**Screening crystals of space group P3m1 by band gap**

Among 9 crystals of space group P3m1, one with a band gap of 1.677 eV is sought, within 0.040 eV. The candidates are calculated one by one with PBE+rVV10L in VASP. The structures used here come from an earlier relaxation with PBEsol. The table below gives the known mean atomic mass of every candidate.

| candidate | mean atomic mass (u) |
|---|---|
| CuAgCl2 | 61 |
| ScAlIn4As4N2 | 72 |
| ScAlIn4As5N | 77 |
| HfSi5C6 | 33 |
| NaCuCl2 | 39 |
| ZnCd5Se3S3 | 80 |
| SrAl2CdSb | 75 |
| Si5GeC6 | 24 |
| Si5SnC6 | 28 |

Among crystals of space group P3m1, a higher mean atomic mass usually goes with a smaller band gap. The search uses this to pick the next candidate.

1. First, Si5SnC6 is calculated. It gives 0.646 eV.
2. The last result is too low. A lower mean atomic mass should help, so Si5GeC6 (24 u) is calculated. It gives 1.687 eV.

This matches the target of 1.677 eV within the tolerance. The search ends with this crystal.